We want to find the pressure at which Cs2SnCl6 (Fm-3m) attains a volume per atom of 28.61 Å³, to within 0.20 Å³. This is done with a series of calculations using PBEsol in the unnamed code. The settings available for the runs are limited to 0, 0.5, 1 and 2 GPa.

At 0.5 GPa, the initial run gives a value of 29.67 Å³.

The result up to this point is too high. It is known that pressure lowers the volume per atom, so the setting has to be shifted accordingly, and with 1 GPa the calculation gives 28.74 Å³.

With this result inside the tolerance, the search stops, having taken two runs in total.